This section searches 9 crystals of two elements for a density of 2.9 g/cm³, with a tolerance of 0.4 g/cm³. The density of each candidate is computed in turn with VASP 6.6.1 at the PBE level.

The table lists the mean atomic mass of the candidates, which is already available.

```
candidate   structure  mean atomic mass (u)
TeO4            Im-3m                    38
Pr2B           I4/mcm                    98
Ru5Mo           P-6m2                   100
Si3S       Cu3Au type                    29
SiO2              R32                    20
MnSb           P4/mmm                    88
W2S            P6/mmm                   133
SnTe             Immm                   123
Sr2Ca          P4/mmm                    72
```

Earlier results for crystals of two elements show that those with a higher mean atomic mass mostly have a higher density. This was used to guide the choice.

Ru5Mo is calculated first. Its density is 11.8 g/cm³. The result is too high, so a crystal with a lower mean atomic mass is chosen next: SiO2, with 20 u. It gives 2.0 g/cm³. From the last two results, a linear estimate gives roughly 27 u for the mean atomic mass. The candidate left that comes nearest is Si3S (29 u). It gives 3.1 g/cm³. The search ends here, as this crystal fits the target. In total, three runs were made.